In this exercise, we look for the biaxial strain in the (010) plane at which Mg3B2O6 (Pnnm) has a volume per atom of 9.085 Å³, to within 0.030 Å³. The calculations use PBEsol in VASP. The settings you can choose from are -4.5, -3, -1.5 and 0 %, and nothing in between can be run.

The calculation at 0 % comes out at 9.275 Å³. At this point the result is too high, and stretching a crystal usually gives it more volume. The search therefore continues with -1.5 %, which yields 9.081 Å³. We are within the tolerance now, so the search stops here after two runs. For exactly 9.085 Å³, interpolating between the runs gives a setting of about -1.47 %.